### How the share of Sn replaced by Ge sets the lattice parameter a of SiSn (zinc blende)

To find the share of Sn replaced by Ge for which the lattice parameter a of SiSn (zinc blende) equals 6.02 Å within 0.02 Å, we run a series of PET-OMat-S calculations in UPET. The calculations are limited to a fixed set of settings, namely 0, 25, 50, 75 and 100 %.

We start at 75 %, which gives 5.72 Å. That falls short of the target, but with one point we cannot say which way to move. A run at 100 % gives 5.60 Å. The result went in the wrong direction. A run at 50 %, on the other side, gives 5.84 Å. The last step went the right way but not far enough, so we continue to 25 %. It gives 5.95 Å. From a linear estimate based on the last two runs, the target lies at about 9 %. Running at 0 %, the nearest available setting, yields 6.07 Å. Between 0 % and 25 %, which sit next to each other among the available settings, the result crosses the target of 6.02 Å. Neither one falls within the tolerance, though, so the search stops without a match. 0 % comes closest with 6.07 Å, and a straight line between the two would hit the target near 10 %.